The aim is to identify which of 14 crystals that contain zinc has a formation energy of -1.397 eV/atom, within 0.040 eV/atom. The formation energy is calculated for one candidate at a time with PBEsol in the unnamed plane-wave code.

The following values of volume per atom were taken from earlier calculations on the candidates.

| candidate | volume per atom (Å³) |
|---|---|
| ZnCdTe2 (P3m1) | 30.98 |
| ZnCdTeSe (Cm) | 27.93 |
| ScZnPd (Cmcm) | 16.67 |
| Zn2Cd2TeS3 (Pm) | 23.94 |
| Zn3HgTe4 (P6_3mc) | 29.41 |
| SrZnCuGe2 (I-4m2) | 18.68 |
| Zn6TeSe5 (P3m1) | 23.26 |
| SrZnOsO4 (I4mm) | 12.80 |
| ZrZnCu2Se4 (I-4) | 22.48 |
| Ca3ZnO (Pm-3m) | 21.63 |
| LaZnTl (P6_3/mmc) | 25.13 |
| ZnCd3Sn2O8 (Pm) | 12.20 |
| ZnNi2O4 (spinel) | 9.67 |
| ZnCd3Te2SeS (Cm) | 28.51 |

The choice of candidates is guided by earlier results for crystals that contain zinc, in which a larger volume per atom mostly goes with a higher formation energy.

Starting with ZnCd3Te2SeS, a value of -0.477 eV/atom was obtained. Since the value was above the target, ZnCd3Sn2O8 was tried next, with a smaller volume per atom of 12.20 Å³. The result was -1.403 eV/atom. This crystal reproduces -1.397 eV/atom within the tolerance and is therefore the one that was looked for.